Search for a target density of states near the Fermi level among crystals that contain sulfur

The aim is to find, among 12 crystals that contain sulfur, one with a density of states near the Fermi level of 0.194 states/eV per atom to within 0.020 states/eV per atom. Candidates are calculated one after another using PBEsol in VASP. Before these calculations, all structures had been relaxed using LDA.

Each candidate's mean atomic mass, known beforehand, is given in the following table.

| candidate | structure | mean atomic mass (u) |
|---|---|---|
| CsTiSeS | Pmm2 | 73.0 |
| Hg2TeS | R3m | 140.2 |
| Ti3Cr3S | Cm | 47.4 |
| Pd3PbS4 | Pmmm | 81.8 |
| Ru2SbS | Pmm2 | 89.0 |
| TiS | NiAs type | 40.0 |
| LiFeSeS | P3m1 | 43.5 |
| Ru2SN | Pmm2 | 62.1 |
| Pt2TeSeS2 | Cm | 110.1 |
| RbTiSeS | Pmm2 | 61.1 |
| Ti2FeS4 | C2/m | 40.0 |
| Ru2PS | Pmm2 | 66.3 |

Guided by earlier results for crystals that contain sulfur, in which a higher mean atomic mass mostly came with a lower density of states near the Fermi level, the search picks its candidates accordingly.

Calculation begins with CsTiSeS, which gives 0.687 states/eV per atom.

Since the result exceeds the target, the next candidate is Hg2TeS, with a higher mean atomic mass of 140.2 u. Its result is 0.075 states/eV per atom.

Because the last result is too low, Pt2TeSeS2 is chosen next for its lower mean atomic mass, 110.1 u. It yields 0.231 states/eV per atom.

The search ended without a match. Based on the results gathered and the rule that guided the search, the wanted crystal was expected to have a mean atomic mass between 110.1 u and 140.2 u, yet none of the untried candidates fell within that range. The closest result was that of Pt2TeSeS2, at 0.231 states/eV per atom.